## Target density of TaNbW2As8 (Cm): search over biaxial strain in the (100) plane

Runs with PET-MAD-S 1.6 in UPET determine at which biaxial strain in the (100) plane the density of TaNbW2As8 (Cm) comes to 10.13 g/cm³, within 0.02 g/cm³. Calculations can be run at -3, -2, -1 and 0 % only.

The first run, at 0 %, gives 9.69 g/cm³. The value so far is too low. Since stretching a crystal usually lowers its density, the next run uses -1 %, which gives 9.83 g/cm³. A straight line through the last two runs reaches the target at about -3.1 %. The nearest available setting, -3 %, gives 10.12 g/cm³. This is within the tolerance. The search is complete after three runs.